## Searching among crystals of space group R3m that contain sulfur for a chosen band gap

We seek a crystal with a band gap of 0.96 eV, within 0.10 eV, among 15 crystals of space group R3m that contain sulfur. Each candidate is calculated in turn with LAK, using VASP 6.6.1. The geometries used here come from an earlier relaxation with PBEsol. The candidates and their known mean atomic masses are listed below.

```
candidate    mean atomic mass (u)
Pb2TeS                      143.5
Zn2SeS                       60.4
Mg4Cd3Se3S4                  57.1
Zn4Se3S                      66.3
MgCdSeS                      61.9
Zn4HgSe2S3                   71.6
Zn2TeS                       72.6
CaMgSO                       28.1
Zn3Pb2SeS4                   81.8
Mg2Cd2HgS5                   63.4
NiS                          45.4
Mg2SeS                       39.9
Ge5Te2Se2S                   80.8
ZnS                          48.7
MgZn4Se2S3                   54.0
```

Among crystals of space group R3m that contain sulfur, a higher mean atomic mass mostly goes with a smaller value of the band gap, according to earlier results. The search uses this relation. First, CaMgSO is examined. Its band gap is 3.17 eV. The result is above the target. Moving to a higher mean atomic mass leads to Ge5Te2Se2S, whose mean atomic mass is 80.8 u. The calculation gives 0.22 eV. Drawing a straight line through the two latest results gives a mean atomic mass of roughly 67.6 u. Among those left, Zn4Se3S lies nearest, at 66.3 u. It yields 2.45 eV. The last two results define a straight line that meets the target at a mean atomic mass near 76.0 u. The candidate Zn2TeS, with 72.6 u, comes closest. The calculation gives 1.02 eV. This crystal is therefore the one sought, and the search ends.